### Te (Pm-3m) and biaxial strain in the (001) plane: a step-by-step search for a wanted strain normal to the plane

Our question is at what biaxial strain in the (001) plane the strain normal to the plane of Te (Pm-3m) reaches -1.1 %, allowing a tolerance of 0.2 %. To answer it, we run calculations with rSCAN in GPAW. Only -2, -1, +1 and +2 % are available as settings for the runs, and any answer must be chosen from among them.

A first run at +1 % gives us -0.6 %. With a value that is too high, we can use what physics tells us to pick the next setting. In this case a crystal that is stretched in a plane usually gets thinner across it, which points toward +2 %, and that setting gives -1.2 %. The result lies within the tolerance, which means the search is finished. Reaching -1.1 % took two runs. Between the runs, the value would pass through exactly -1.1 % at about +1.83 %, according to interpolation.